We search 11 crystals that contain lead for a minimum direct gap of 2.91 eV, within 0.08 eV, calculating one candidate at a time with r2SCAN in the unnamed code.

From earlier calculations, each candidate has the following mean nearest-neighbour distance:

| candidate | mean nearest-neighbour distance (Å) |
|---|---|
| ZnPbS2 (P-4m2) | 2.4887 |
| MgSn2Pb3Te6 (C2/m) | 3.1250 |
| HfTiPb2O6 (I4mm) | 2.0513 |
| SrHf2PbO6 (P4/mmm) | 2.2287 |
| HgPb2Cl6 (I4/mmm) | 2.7404 |
| ScTaPb2O6 (Fm-3m) | 2.1709 |
| SrTi2PbO6 (Amm2) | 2.0121 |
| LiRePb2O6 (Fm-3m) | 2.0815 |
| WPbO4 (I4_1/a) | 1.9248 |
| ZrHfPb2O6 (Fm-3m) | 2.2402 |
| SrPbO3 (P6_3mc) | 2.2288 |

Earlier results for crystals that contain lead show that those with a larger mean nearest-neighbour distance mostly have a smaller minimum direct gap. We use this to guide the choice.

First we calculate WPbO4, which gives a minimum direct gap of 3.78 eV.

The value is too high. Next comes ZrHfPb2O6, whose mean nearest-neighbour distance of 2.2402 Å is larger, and it gives 2.89 eV.

So this is the crystal we want. The search takes two runs in total.